This exercise finds the biaxial strain in the (10-10) plane giving GeSn2C (R3m) a mean nearest-neighbour distance of 2.3351 Å, within 0.0008 Å. All runs are PBE calculations in Quantum ESPRESSO. Only the settings -1.5, -1, -0.5 and 0 % are available for runs.

The first run, at 0 %, gives 2.3512 Å.

The value so far is too high. Since stretching a crystal usually moves its atoms apart, the next run uses -1 %. It gives 2.3402 Å.

The last two runs define a line that meets the target near -1.46 %. Running at -1.5 %, the nearest setting, gives 2.3347 Å.

This falls within the tolerance. The search is complete after three runs.